**Matching a prescribed transverse speed of sound within a set of crystals of space group Cm**

This section seeks, among 13 crystals of space group Cm, one whose transverse speed of sound is 3.5 km/s within 0.1 km/s. Each candidate is calculated in turn with PET-OMat-S in UPET 0.3.1. From earlier calculations, the mean nearest-neighbour distance is available for every candidate. These values appear in the table that follows.

| candidate | mean nearest-neighbour distance (Å) |
|---|---|
| MgPb4SeS4 | 2.818 |
| Al3Ga2As3P2 | 2.418 |
| Si9Sn | 2.383 |
| Ti4TeSe2S5 | 2.459 |
| ScAl2Ga2InN6 | 1.961 |
| AlGa2In3N6 | 1.997 |
| Zn3Al3AsP2S3 | 2.350 |
| Ni3Sn2BiSb | 2.620 |
| ZnIn2SeS3 | 2.433 |
| WMo2C3 | 2.198 |
| SiGe4Sn5 | 2.582 |
| TiCrCN | 2.064 |
| CdAg2PbTeS3 | 2.591 |

For crystals of space group Cm, earlier results indicate that a larger mean nearest-neighbour distance usually comes with a lower transverse speed of sound. The search uses this as a guide.

First, MgPb4SeS4 is calculated, giving a transverse speed of sound of 2.0 km/s.

Too low a result points to a smaller mean nearest-neighbour distance, and Ti4TeSe2S5, at 2.459 Å, is calculated next, yielding 2.3 km/s.

The result is too low, so the next candidate should have a smaller mean nearest-neighbour distance: TiCrCN, at 2.064 Å, which gives 4.3 km/s.

A straight line through the last two results puts the target at a mean nearest-neighbour distance of about 2.222 Å. Of the candidates left, WMo2C3 comes nearest at 2.198 Å, and it gives 4.7 km/s.

Against the rule of thumb, WMo2C3 lands further from the target, which shows that mean nearest-neighbour distance alone does not decide the outcome. The search goes on. To bring the value down, the next candidate is ZnIn2SeS3, whose mean nearest-neighbour distance is larger at 2.433 Å. The result is 2.2 km/s.

According to a linear estimate from the last two results, the target lies at a mean nearest-neighbour distance of about 2.311 Å. Among those left, Zn3Al3AsP2S3 is nearest (2.350 Å) and gives 3.4 km/s.

The tolerance is satisfied, which identifies this crystal as the one the search was looking for.